**Matching a set value of density in a screen of crystals that contain selenium**

The question addressed was which of 12 crystals that contain selenium attains a density of 4.43 g/cm³, within 0.10 g/cm³. The density was calculated successively for single candidates, using r2SCAN+rVV10 with VASP 6.6.1. The mean atomic mass, already known for each candidate, is listed in the following table.

| candidate | mean atomic mass (u) |
|---|---|
| Mo2TeSe3 (P3m1) | 92.7 |
| SnSe (NiAs type) | 98.8 |
| ReMoSe4 (C2/m) | 99.7 |
| Hg4Se3S (P3m1) | 133.9 |
| ZnCdSeS (P3m1) | 72.2 |
| Ga2SeS (R3m) | 62.6 |
| Hf2TeSe2S (P3m1) | 112.4 |
| WMo3TeSe3S4 (Pm) | 80.4 |
| W3MoTe4Se4 (Pm) | 122.8 |
| HfSiSe (P4/nmm) | 95.2 |
| NbMo2Te4Se2 (P3m1) | 105.9 |
| WMoTeSe3 (P-3m1) | 107.4 |

In earlier results for crystals that contain selenium, candidates with a higher mean atomic mass mostly showed a higher density as well. The search is directed accordingly. A first calculation for W3MoTe4Se4 gave 8.30 g/cm³. Since the last result was too high, a candidate with a lower mean atomic mass was taken. For Ga2SeS (62.6 u), 4.50 g/cm³ was obtained. This crystal is therefore the one that was sought, and the search is ended.